This search covers 10 crystals that contain arsenic. The target is a density of 6.35 g/cm³, within 0.10 g/cm³. PBEsol calculations in GPAW 26.7.0 are run for one candidate at a time.

For every candidate, the mean atomic mass is known in advance. It is listed below.

\begin{tabular}{lrr}
\hline
candidate & structure & mean atomic mass (u) \\
\hline
BaAuAs & P6\_3/mmc & 136.4 \\
In5SbAs4 & Cm & 99.6 \\
Ru6GeAs & R-3m & 94.2 \\
In6AsP5 & Cm & 76.6 \\
Al4Ga2Sb3As3 & Cm & 69.8 \\
Ti2AlAs3 & P-6m2 & 57.9 \\
B2AsN & P-4m2 & 27.6 \\
Al2Ga2Bi3As & Fmm2 & 111.9 \\
FeAs4 & C2/c & 71.1 \\
Ga4SbAs3 & Amm2 & 78.2 \\
\hline
\end{tabular}

Earlier results for crystals that contain arsenic show that those with a higher mean atomic mass mostly have a higher density. This trend guides the choice of candidates. We start with In5SbAs4. The calculation gives 5.66 g/cm³. The result falls short of the target. So we choose Al2Ga2Bi3As, whose mean atomic mass is higher at 111.9 u. Its result is 6.33 g/cm³. This crystal meets the requirement. The search ends after two runs.